# FeCoAs2 (Pmn2_1): finding the biaxial strain in the (001) plane that gives the wanted mean nearest-neighbour distance

To find the biaxial strain in the (001) plane at which the mean nearest-neighbour distance of FeCoAs2 (Pmn2_1) comes to 2.2952 Å, give or take 0.0010 Å, I did a series of PET-OMAD-S runs in UPET 0.3.1. I have -2.4, -1.2, 0, +1.2 and +2.4 % to choose from when setting up runs, and nothing in between.

The first run, at 0 %, gives 2.2898 Å. The result so far is too low. Since stretching a crystal usually moves its atoms apart, I moved to +2.4 %, which gives 2.3023 Å. Drawing a straight line through the last two results puts the target near +1.0 %. So next is +1.2 %, giving 2.2959 Å. That is within the tolerance, so the search ends here.